The task: find the biaxial strain in the (010) plane at which Mg2SiGeO6 (Cc) has a minimum direct gap of 4.207 eV, to within 0.004 eV. We compute with r2SCAN in VASP 6.6.1. The structures come from a prior relaxation with PBEsol. The set of possible settings consists of -2.4, -1.2, 0, +1.2 and +2.4 % and nothing in between.

The first run, at +1.2 %, gives 4.180 eV. The value is too low. A single run cannot show the direction, so a second run at -1.2 % follows and gives 4.226 eV.

Through the last two results, a straight line hits the target near -0.2 %. At 0 %, the nearest setting we can use, we get 4.209 eV. That is close enough to the target 4.207 eV, and the search ends. It takes three runs in total.